This memo reports a search for the biaxial strain in the (001) plane at which Sn2SeS3 (Imm2) has a volume per atom of 24.772 Å³, to within 0.030 Å³. All runs use r2SCAN in VASP. Only the following settings can be checked: -0.75, 0, +0.75 and +1.5 %.

First, at 0 %: 24.550 Å³. At this stage the value is too low. Given that stretching a crystal usually gives it more volume, +1.5 % is the setting to try. It returns 24.950 Å³.

The next setting comes from a straight line through the last two runs, which hits the target at roughly +0.83 %. Nearest available is +0.75 %, with 24.753 Å³. This lies within tolerance of the target of 24.772 Å³, and the search ends after three runs.